### The effective hole mass of crystals of three elements compared with a target value

Among 14 crystals of three elements, a crystal with an effective hole mass of 2.0 mₑ, within 0.1 mₑ, is sought. Calculations with r2SCAN+D3(BJ) in the unnamed code are carried out for one candidate after another.

The minimum direct gap of each candidate, known from earlier calculations, is listed in the following table.

| candidate | structure | minimum direct gap (eV) |
|---|---|---|
| LiCuCl2 | R-3m | 2.8 |
| LuNbO4 | I4_1/a | 4.3 |
| Ga8Se5S3 | P3m1 | 1.6 |
| Ga2TeSe | P-6m2 | 0.6 |
| Sb4Se3S3 | P2/m | 0.3 |
| TiSiO4 | Cmmm | 1.5 |
| NbBiC2 | P6_3mc | 1.4 |
| Mg2V2O7 | C2/m | 3.1 |
| Ga5AsP4 | Imm2 | 1.8 |
| Cd3SeS2 | Imm2 | 1.3 |
| TaBiC2 | P6_3mc | 1.7 |
| VAgO3 | Fd-3m | 1.3 |
| ZnGe2H6 | P2_1/c | 3.2 |
| Pt2Sn3S10 | C2/m | 1.8 |

Earlier results for crystals of three elements show that those with a larger minimum direct gap mostly have a larger effective hole mass. This was used to guide the choice of candidates. First, Pt2Sn3S10 is calculated, giving an effective hole mass of 1.4 mₑ. The last value lies below the target. Moving to a larger minimum direct gap, Mg2V2O7 (3.1 eV) is calculated, and 2.2 mₑ is obtained. A straight line through the last two results puts the target at a minimum direct gap of about 2.8 eV. Of the remaining candidates, LiCuCl2 comes closest (2.8 eV), and it gives 1.9 mₑ. The target 2.0 mₑ is thereby met, so this crystal was taken as the one looked for.